I search for the biaxial strain in the (010) plane that gives Si9Ge7 (Pm) a density of 3.501 g/cm³, within 0.010 g/cm³. The runs use PET-OMat-S in UPET. I can run the calculations at -2.4, -1.2, 0, +1.2 and +2.4 % and at no other settings.

My first run is at 0 %. It gives 3.634 g/cm³. The value so far is too high. Since stretching a crystal usually lowers its density, I move to +2.4 %, which gives 3.499 g/cm³.

That result is close enough to 3.501 g/cm³, and the search ends after two runs. By interpolation between the runs, the value would be exactly 3.501 g/cm³ at about +2.36 %.